Our aim was to tune the thickness of a film with (110) faces until the mean nearest-neighbour distance of CsF (rock salt) came within 0.0070 Å of 2.9088 Å. All runs were done in UPET 0.3.1 with PET-MAD-S 1.6. Only the settings 4.3, 8.5, 12.8 and 17.1 Å were possible for the runs.

The first run, at 4.3 Å, gives 2.7679 Å.

The value from the first run, at the extreme setting, was too low. With only one direction left to go, we moved on to 8.5 Å. This run gave 2.8373 Å.

We moved in the right direction, just not far enough. Going on to 12.8 Å gives 2.8793 Å.

Since the last step helped but did not reach the target, we continued to 17.1 Å, which gives 2.9086 Å.

That lies within the tolerance of the target, so no more runs are needed.